# Which value of the biaxial strain in the (0001) plane gives BaLiP (P-62m) the required mean nearest-neighbour distance

The task: find the biaxial strain in the (0001) plane at which BaLiP (P-62m) has a mean nearest-neighbour distance of 2.990 Å, give or take 0.001 Å. Each trial is a PBEsol calculation run in the unnamed code. For this exercise, a calculation can be done at 0, +0.8, +1.6 and +2.4 %, but not in between or beyond these values.

As a starting point we take +1.6 %, which gives 3.010 Å.

The current value is too high, and stretching a crystal usually moves its atoms apart. Both together point to 0 % as the next setting. Running it gives 2.990 Å.

This meets the target of 2.990 Å within the tolerance, which took two runs in all.